To find the share of Br replaced by Cl at which BiSBr (Pnma) has a mean nearest-neighbour distance of 2.7470 Å (within 0.0020 Å), I ran PBE+D3(BJ) calculations in VASP 6.6.1. Only 0, 25, 50, 75 and 100 % are available as settings for the runs.

The first run, at 75 %, gives 2.7378 Å. That is too low, and one run does not show which way to go, so the second run is at 50 %. It gives 2.7472 Å. This is close enough to 2.7470 Å, and the search ends after two runs.